Which of 9 crystals of space group R-3m has a band gap of 6.76 eV, within 0.20 eV? To answer this, the band gap was calculated one candidate at a time using PW91 in FLEUR MaX-R8.1. The geometries were not relaxed as part of these calculations, but had been relaxed beforehand with LDA.

The table below lists the known mean atomic mass of all the candidates.

| candidate | mean atomic mass (u) |
|---|---|
| La2GaInAg4 | 111.7 |
| Pb4Te3Se | 161.3 |
| NaAlO2 | 20.5 |
| AuPt | 196.0 |
| MgZnO2 | 30.4 |
| LiAlO2 | 16.5 |
| KScO2 | 29.0 |
| AlAgO2 | 41.7 |
| CoRh | 80.9 |

Since earlier results for crystals of space group R-3m show that a higher mean atomic mass generally comes with a smaller band gap, this was used as a guide in the search. The search begins with La2GaInAg4, for which the calculation gives 0.00 eV. This is too low, so the next candidate should have a lower mean atomic mass: LiAlO2, with a mean atomic mass of 16.5 u, which gives 6.85 eV. That is within the tolerance, which identifies this crystal as the one being searched for.